Here's the question: at which pressure does the lattice parameter c of WMo (Cmme) reach 8.8208 Å, to within 0.0050 Å? We answer it with vdW-DF-cx calculations in SIESTA 5.4.2. Before guessing, remember that the setting can only be 0, 3, 6 and 12 GPa, because those are the runs we are able to do.

First we try 0 GPa, which gives 8.9259 Å. So far the result is too high. We know that pressure usually shortens the lattice parameters. That points us to 3 GPa, which comes out at 8.8972 Å. A linear estimate from the last two runs points to about 11.0 GPa. Taking the nearest available setting, 12 GPa, we get 8.8199 Å. So we are within the tolerance of the target and can stop here.